For SnPbO3 (Amm2), the question is which strain along [001] under uniaxial stress yields a density of 8.722 g/cm³ within 0.007 g/cm³. Calculations with PBE, carried out in GPAW 26.7.0, provide the answer. It should be kept in mind that the calculations were restricted to -3, -2, -1 and 0 %.

We begin at -2 %, where the calculation yields 8.811 g/cm³. The current value is too high, and the physics offers a clear guide here: stretching a crystal usually lowers its density. Following this, the search turns to -1 %, where the value is 8.765 g/cm³.

From a linear estimate based on the last two runs, the target should lie near -0.1 %. A run at the nearest available setting, 0 %, gives 8.718 g/cm³. That result is close enough to the target, so no further runs are needed. In total the search took three runs.